Screening crystals of space group R-3m that contain nitrogen for a given lattice parameter a

Which of 9 crystals of space group R-3m that contain nitrogen has a lattice parameter a of 3.38 Å, within 0.01 Å? The lattice parameter a is calculated for one candidate at a time with AM05 in VASP 6.6.1.

The candidates and their known mean atomic masses are as follows.

| candidate | mean atomic mass (u) |
|---|---|
| MgCN2 | 16 |
| Ti2CN | 30 |
| Sc3AlN4 | 27 |
| Y2Al3N5 | 33 |
| Y2In3N5 | 59 |
| Y2Ga3N5 | 46 |
| Ti4C3N | 30 |
| Y4GaN5 | 50 |
| Y3InN4 | 55 |

For crystals of space group R-3m that contain nitrogen, previous calculations show a trend: the mean atomic mass and the lattice parameter a mostly rise together. A higher mean atomic mass therefore suggests a larger lattice parameter a.

For Sc3AlN4, calculated first, the result is 3.10 Å. The last value is too low. A higher mean atomic mass points to Y3InN4, at 55 u, which gives 3.42 Å. The last two results, joined by a straight line, reach the target at a mean atomic mass of about 51 u. Next comes Y4GaN5, the closest left at 50 u, which gives 3.38 Å. The search stops here, since this crystal meets the requirement. It took three runs.